Problem: which of 14 crystals of space group P4/nmm that contain germanium has a density of states near the Fermi level of 0.43 states/eV per atom, within 0.03 states/eV per atom? The density of states near the Fermi level is calculated with PBEsol in GPAW, one candidate at a time.

Known in advance for every candidate: the mean atomic mass.

```
candidate,mean atomic mass (u)
PdMoGe,91.67
NaAlGe,40.87
NiIrGe,107.85
IrRuGe,121.97
TiRuGe,73.86
NiPdGe,79.25
NbPdGe,90.65
CaBe2Ge2,40.67
CaNiGeH,43.10
TiPdGe,75.64
ZrGeSb,95.20
CoPdGe,79.33
CaGeBP,38.62
IrMoGe,120.27
```

Among crystals of space group P4/nmm that contain germanium, a higher mean atomic mass has mostly gone with a higher density of states near the Fermi level in earlier results. The search uses this as a guide. First candidate: NiIrGe, with 0.89 states/eV per atom. To lower the result, TiPdGe is taken next, with a lower mean atomic mass of 75.64 u. It gives 0.80 states/eV per atom. Since the value exceeds the target, we move to a lower mean atomic mass and take CaNiGeH, whose mean atomic mass is 43.10 u. The result is 0.36 states/eV per atom. Too low. Next is a crystal with a higher mean atomic mass, namely TiRuGe (73.86 u), which gives 0.45 states/eV per atom. This crystal meets the target 0.43 states/eV per atom within the tolerance, so it is the one sought. The search ends after four runs.